A band gap of 1.316 eV, within 0.005 eV, was sought for GaAlAs2 (P-4m2) by varying the biaxial strain in the (001) plane. All runs were performed with G0W0@LDA in ABINIT. The geometries were taken from an earlier relaxation with PBE. Results can be obtained at -1.5, -1, -0.5 and 0 %, and at no other settings.

Initially, a value of 1.273 eV was obtained at 0 %. With the first run placed at the end of the range and its value found to be too low, the settings on one side were excluded. The calculation at -1 % followed and gave 1.351 eV. A straight line through the last two runs reaches the target at about -0.55 %. The nearest available setting, -0.5 %, gave 1.319 eV. With this, the target was reached to within the tolerance after three runs in total.